## Selecting from crystals that contain gallium by band gap

Using ABINIT 10.8.3 with RPBE, candidates from 11 crystals that contain gallium are calculated one by one until one has a band gap of 1.56 eV within 0.06 eV. Structures used here were relaxed beforehand with PBEsol.

For guidance, the known mean atomic mass of each candidate appears in the following table.

```
candidate           mean atomic mass (u)
AlGaIn2O6 (R3)                      42.2
InGaZnO4 (R3m)                      44.8
Ga4AsP3 (R3m)                       55.8
Ga2InSb3 (I-4m2)                   103.3
Y2Sc5GaN8 (P4/mmm)                  36.5
Ga3InN4 (P3m1)                      47.5
Ga2InP3 (I-4m2)                     57.9
GaInAs2 (P-4m2)                     83.6
GaInP2 (P-4m2)                      61.6
GaInSb2 (P-4m2)                    107.0
Ga2InAs3 (I-4m2)                    79.8
```

For crystals that contain gallium, a higher mean atomic mass has mostly gone with a smaller band gap in earlier results. The choice is guided by that.

1. Starting with Ga4AsP3 gives 1.40 eV.
2. Too low. Turning to a lower mean atomic mass, the next candidate is InGaZnO4 (44.8 u), which gives 1.53 eV.

This is the crystal that was looked for. It meets 1.56 eV, and the search needed two runs.